## Screening of crystals that contain indium for a target value of band gap

Among 13 crystals that contain indium, a crystal with a band gap of 0.224 eV ± 0.050 eV is sought. Candidates are calculated one after another using GPAW at the PBEsol+D3(BJ) level. For each candidate, the formation energy has been obtained in earlier calculations. These values are listed here.

\begin{tabular}{lrr}
\hline
candidate & structure & formation energy (eV/atom) \\
\hline
InBP2 & P-4m2 & 0.0520 \\
AlInSi & half-Heusler & 0.2831 \\
Ga2InP3 & P3m1 & -0.2599 \\
InAg2Au & P-3m1 & 0.0019 \\
AlIn2AsP2 & P3m1 & -0.2217 \\
In2AsP & Pmn2\_1 & -0.1446 \\
GaInSb2 & P3m1 & -0.0100 \\
AlIn2Sb2As & P3m1 & -0.0594 \\
In2CdSnAs2P2 & Fmm2 & -0.0911 \\
NaInF4 & R-3m & -2.6189 \\
GaInS2 & R3m & -0.6465 \\
GaInSbAs & Pmm2 & -0.0820 \\
AlGa2InP4 & P-4m2 & -0.3284 \\
\hline
\end{tabular}

Earlier results for crystals that contain indium show that those with a higher formation energy mostly have a smaller band gap. This is used to guide the choice of candidates.

1. InAg2Au was calculated first and yielded 0.000 eV.
2. As the last result is too low, In2AsP, with a lower formation energy (−0.1446 eV/atom), was calculated next and gave 0.217 eV.

The value falls within the tolerance, so the search was stopped at this crystal.